# The mean nearest-neighbour distance of crystals that contain phosphorus: locating a target value

The task is to find, among 11 crystals that contain phosphorus, a crystal whose mean nearest-neighbour distance is 1.9886 Å. A deviation of 0.0200 Å is allowed. The calculations use r2SCAN in the unnamed plane-wave code, one crystal after another.

For every candidate we already know the mean atomic mass. The table gives it.

| candidate | structure | mean atomic mass (u) |
|---|---|---|
| Al6AsPN4 | P3m1 | 27.0 |
| CoNiP2 | P-3m1 | 44.9 |
| Au2SiP2 | Cmcm | 96.8 |
| Ga3BiP2 | P3m1 | 80.0 |
| AgSi2P3 | Cm | 42.8 |
| TlBAsP | R3m | 80.3 |
| Na3PO4 | Pnma | 20.5 |
| Cu2SiP2 | Pmmm | 43.4 |
| TaWMoP3 | P-6m2 | 92.3 |
| Al5In2Sb3AsP3 | Cm | 64.1 |
| Zr2As3PS12 | Pm | 45.7 |

For crystals that contain phosphorus, earlier results link the two properties: a higher mean atomic mass mostly comes with a larger mean nearest-neighbour distance. This tells us which candidate to try.

1. Start with Au2SiP2. Its mean nearest-neighbour distance is 2.2923 Å.
2. This is too high. So we pick a crystal with a lower mean atomic mass: Zr2As3PS12, with 45.7 u. It gives 2.1654 Å.
3. We are too high. A crystal with a lower mean atomic mass should help. Na3PO4 has 20.5 u and gives 1.8012 Å.
4. The last two results define a straight line. On it, the target falls at a mean atomic mass of about 33.5 u. Al6AsPN4 comes closest, with 27.0 u, and gives 1.9857 Å.

The search ends here, since this crystal is the one we looked for.